### Selection by band gap within crystals of four elements

The aim of this search is to find which of 11 crystals of four elements has a band gap of 3.27 eV, within 0.10 eV. The band gap is calculated for one candidate at a time with RPBE in GPAW 26.7.0. Prior to these calculations, the crystal structures had been relaxed with PBEsol. The search can draw on the mean atomic mass, which is known for each candidate and listed below.

| candidate | mean atomic mass (u) |
|---|---|
| ZrCuSiAs (P4/nmm) | 64.44 |
| InAgTeO (P3m1) | 91.57 |
| Al2GaInO6 (R3) | 33.45 |
| In2BSbAs2 (Imm2) | 85.34 |
| ReWMoO9 (P2/m) | 50.83 |
| Hf2SiGeO8 (Cmmm) | 48.81 |
| CaLiAgS2 (I-4m2) | 43.80 |
| Ti2GeSnO6 (Fm-3m) | 38.31 |
| Sr2TiN2F2 (I4/mmm) | 41.30 |
| Li2NbAsO6 (R3) | 27.77 |
| Li2Ag4GeSn (P4/mmm) | 79.59 |

The choice among the candidates draws on earlier results for crystals of four elements, in which those with a higher mean atomic mass mostly have a smaller band gap.

The search started from InAgTeO, for which the calculated band gap is 0.00 eV. The result lies below the target. Accordingly, Al2GaInO6 was selected, whose mean atomic mass of 33.45 u is lower. Its calculation yielded 3.23 eV. This crystal is therefore the one sought, and the search is concluded after two runs.